The aim is to find the strain along [0001] under uniaxial stress at which Si6SnC7 (R3m) has a band gap of 0.376 eV, within 0.005 eV. Each run is a PBEsol calculation in Quantum ESPRESSO. The search is limited to the settings -2.4, -1.2, 0, +1.2 and +2.4 %, since runs are possible there and nowhere else.

A first run at 0 % gives 0.448 eV.

That is too high. One run does not show which way to go, so a second run is made at +2.4 %. It gives 0.379 eV.

That meets the target within the tolerance, so the search finishes with two runs.